The question addressed here is the thickness of a film with (100) faces needed for the mean nearest-neighbour distance of KCdSb (P4/nmm) to reach 3.064 Å within 0.002 Å. It is answered by PBEsol calculations run in VASP. Calculations are available only at 4.8, 7.2, 9.6 and 11.9 Å.

The search starts at 4.8 Å, where the result is 3.032 Å.

A value that is too low at the extreme setting of the range leaves only one direction open. The search continued with 9.6 Å and obtained 3.064 Å.

This satisfies the tolerance around the target 3.064 Å, and the search concludes after two runs.